The task is to find the biaxial strain in the (0001) plane for which the mean nearest-neighbour distance of AlIn2SbAs2 (P3m1) equals 2.6021 Å, allowing 0.0010 Å. Runs are done with MACE-MPA-0 in MACE 0.3.16. Calculations are limited to the settings -2.4, -1.6, -0.8 and 0 %.

Run 1, at 0 %, gives 2.6099 Å. The result is too high, and stretching a crystal usually moves its atoms apart. Moved to -1.6 % accordingly, which gives 2.5952 Å. A straight line through the last two runs reaches the target at about -0.85 %. Nearest available setting is -0.8 %, which gives 2.6024 Å. That meets the target of 2.6021 Å within tolerance. No further runs needed.